# Screening crystals that contain silver for a target elastic constant C13

Which of 10 crystals that contain silver has an elastic constant C13 of 111.0 GPa, within 4.0 GPa? The elastic constant C13 is calculated for one candidate at a time, with MACE-MPA-0 in MACE. The volume per atom of every candidate is known from earlier calculations. We list them below.

```
candidate,structure,volume per atom (Å³)
GaInAg2O4,P-6m2,13.98
Ag3PO3,R3c,14.04
Li2Ag,R3m,17.81
CoAg,P-3m1,14.74
Ag3I2Br,P-3m1,27.82
Ag2ReMoO6,R-3,12.29
Li4ZnAg2Si,R3m,15.15
Ag3AsO3,R3c,14.70
NiCu2Ag,P4/mmm,13.21
Li3Ag3AsP,P3m1,17.21
```

We choose candidates using a trend in earlier results for crystals that contain silver. In these, the elastic constant C13 is mostly lower when the volume per atom is larger.

First, Li3Ag3AsP is calculated. The result is 26.0 GPa. Too low. A crystal with a smaller volume per atom is next. Ag2ReMoO6 has 12.29 Å³ and gives 113.5 GPa. The value fits the target within the tolerance. The search ends after two runs.